We searched 10 antimony-doped crystals that contain sulfur for a maximum gap near the Fermi level of 0.505 eV within 0.050 eV, running r2SCAN+D3(BJ) in the unnamed plane-wave code on one candidate at a time.

Values of distance to the site's neighbours for all candidates were already available from earlier calculations:

```
candidate  crystal structure                      defect  mean distance to neighbours (Å)
TiSnSe2S2               P3m1  Sb-doped, cell of 24 atoms                           2.6376
BeAg2SiS4                I-4  Sb-doped, cell of 40 atoms                           2.4962
Ga2TeS2               I4_1md  Sb-doped, cell of 40 atoms                           2.6198
GaS                     R-3m  Sb-doped, cell of 52 atoms                           2.5553
HfS3                  P2_1/m  Sb-doped, cell of 32 atoms                           2.8698
SiS2                    Ibam  Sb-doped, cell of 36 atoms                           2.4836
W2Se3S                  P3m1  Sb-doped, cell of 24 atoms                           2.7432
La3SO3                   R-3  Sb-doped, cell of 28 atoms                           3.1603
HfSn3SeS7                R3m  Sb-doped, cell of 48 atoms                           2.6172
CdCu2SiS4             Pmn2_1  Sb-doped, cell of 32 atoms                           2.5038
```

The choice was guided by earlier results for antimony-doped crystals that contain sulfur: a larger distance to the site's neighbours mostly went with a smaller maximum gap near the Fermi level.

The search began with Sb-doped CdCu2SiS4, at 0.873 eV. Since the result was too high, we chose Sb-doped TiSnSe2S2, with a larger distance to the site's neighbours of 2.6376 Å. It gave 0.323 eV. The linear estimate pointed to a distance to the site's neighbours of about 2.5933 Å. Among the remaining candidates, Sb-doped HfSn3SeS7 was nearest with 2.6172 Å, and it gave 0.479 eV. That matched the target of 0.505 eV, so the search stopped after three runs.